**The volume per atom of InNi2 (P6_3/mmc) as a function of pressure: locating the target**

This part of the work searches over pressure for InNi2 (P6_3/mmc) until its volume per atom matches 13.039 Å³ to within 0.030 Å³, using r2SCAN calculations in VASP. The available settings are 0, 2, 4, 6 and 8 GPa, and nothing in between can be run.

The first run, at 6 GPa, gives 13.172 Å³.

So far the result is too high. Since pressure lowers the volume per atom, we moved to 8 GPa next, and that gave 13.033 Å³.

This meets the target of 13.039 Å³ within the tolerance, and the search is finished.